## Search for a wanted effective hole mass among crystals of three elements

We look for a crystal with an effective hole mass of 1.460 mₑ, within 0.050 mₑ, among 10 crystals of three elements. Candidates are calculated one at a time with rVV10, using VASP 6.6.1. All calculations used structures that had been relaxed beforehand with PBEsol. Previous calculations provide the band gap for all candidates, summarised here.

```
candidate          band gap (eV)
MgSc2Se4 (spinel)            1.0
MgSc2S4 (spinel)             1.5
Si6Ge7Sn (R3)                0.6
B2PN (I-42d)                 2.5
MgZnSe2 (P6_3mc)             1.5
NaBiS2 (I4_1/amd)            0.8
Al2SbAs (P-4m2)              0.7
Sr2ZrO4 (I4/mmm)             3.3
MgSc2O4 (spinel)             3.9
YNbO4 (P2/c)                 3.5
```

In earlier results for crystals of three elements, the band gap and the effective hole mass mostly rise together, so that a larger band gap tends to mean a larger effective hole mass. The candidates are picked with this in mind.

The first candidate is NaBiS2, and its effective hole mass comes out at 0.136 mₑ. Since the value is too low, the next choice is YNbO4, with a larger band gap of 3.5 eV. The result is 1.732 mₑ. A linear estimate puts the target at a band gap of about 3.0 eV. Of the remaining crystals, Sr2ZrO4 comes closest with 3.3 eV, and its calculation gives 1.473 mₑ. This is the crystal the search was looking for.